### Screening of crystals of four elements by band gap

Among 14 crystals of four elements, one with a band gap of 1.5 eV, within 0.2 eV, was sought. Each candidate was calculated in turn with HSE06@PBE in GPAW. The structures used here came from an earlier relaxation with LDA. The candidates, with their mean atomic mass as already known:

\begin{tabular}{lrr}
\hline
candidate & structure & mean atomic mass (u) \\
\hline
MgHf2ZnO6 & R3 & 54 \\
Ba4Zr3PbO12 & Im-3m & 61 \\
Cs2LiLuCl6 & R-3m & 66 \\
AlIn7As2P6 & Pm & 73 \\
Na2H2SO & Pm & 16 \\
MgSnTeS & R3m & 76 \\
MgZn4CdO6 & R3 & 41 \\
AlGaSbAs & P3m1 & 73 \\
Al2Ga3As2P3 & Cm & 51 \\
Si2Ge3SnN8 & Pm & 36 \\
K5AuSbP & P6\_3mc & 68 \\
K5AuBiP & P6\_3mc & 79 \\
KLi4NbO5 & P-1 & 22 \\
Mg3Cd4HgS8 & Pm & 61 \\
\hline
\end{tabular}

Previous results for crystals of four elements indicated that the band gap mostly fell as the mean atomic mass rose, those with a higher mean atomic mass having a smaller band gap. The search followed this.

The first candidate was KLi4NbO5, with a band gap of 6.1 eV.

The value was above the target. A higher mean atomic mass was needed, and Cs2LiLuCl6, at 66 u, gave 6.8 eV.

Against the rule of thumb, Cs2LiLuCl6 took the result further from the target. The mean atomic mass was clearly not the only factor, and the search continued. Being too high, the result pointed to a higher mean atomic mass. K5AuBiP (79 u) was calculated next and gave 1.1 eV.

Drawing a straight line through the last two results gave a mean atomic mass of about 78 u. MgSnTeS, at 76 u, was closest among those left and gave 0.5 eV.

With MgSnTeS, the result moved away from the target despite its mean atomic mass. The rule of thumb did not hold here, and the search went on. Being too low, the result pointed to a lower mean atomic mass. K5AuSbP (68 u) was calculated next and gave 1.4 eV.

Its result matched 1.5 eV within the tolerance, which made it the crystal looked for.